Calculations with PBE in VASP 6.6.1 are used to find the strain along [0001] under uniaxial stress that gives ScInN2 (R-3m) a mean nearest-neighbour distance of 2.2862 Å, with a tolerance of 0.0010 Å. Runs are available at -3, -1.5, 0, +1.5 and +3 % and at no intermediate or further settings.

The run at −3 % is the first and gives 2.2810 Å. The result so far is too low. Since stretching a crystal usually moves its atoms apart, the next run used 0 %, which gave 2.2931 Å. The straight line through the two most recent results crosses the target at about −1.7 %. At −1.5 %, the nearest setting available, the result is 2.2868 Å. This is within the tolerance, so the search ends after three runs.